Searching crystals of three elements for a given maximum zone-centre phonon frequency without LO shift

Which of the 11 crystals of three elements has a maximum zone-centre phonon frequency without LO shift of 892 cm⁻¹, give or take 20 cm⁻¹? I checked one candidate at a time with PET-OMAD-S calculations in UPET.

The table gives the mean atomic mass, known beforehand, for each candidate.

| candidate | structure | mean atomic mass (u) |
|---|---|---|
| Nb2AsC | P6_3/mmc | 68.2 |
| ZrTi3Ge2 | I4mm | 63.3 |
| CsBiTe2 | R-3m | 149.3 |
| LiAlTe2 | I-42d | 72.3 |
| Ga5SbAs6 | Pmm2 | 76.7 |
| Hf2HgN2 | P4mm | 117.1 |
| Al5Sb3As2 | Imm2 | 65.0 |
| Si3GeC2 | C222 | 30.2 |
| Na2MoO4 | spinel | 29.4 |
| LiSiGe | R3m | 35.9 |
| In2PN | P-4m2 | 68.7 |

The guide here was a trend from earlier results for crystals of three elements, in which a higher mean atomic mass mostly comes with a lower maximum zone-centre phonon frequency without LO shift. Starting with Al5Sb3As2, I got a maximum zone-centre phonon frequency without LO shift of 344 cm⁻¹. Too low, so I picked Na2MoO4, whose mean atomic mass of 29.4 u is lower. Its result was 884 cm⁻¹. Since this is within the tolerance, this crystal is the answer, found after two runs.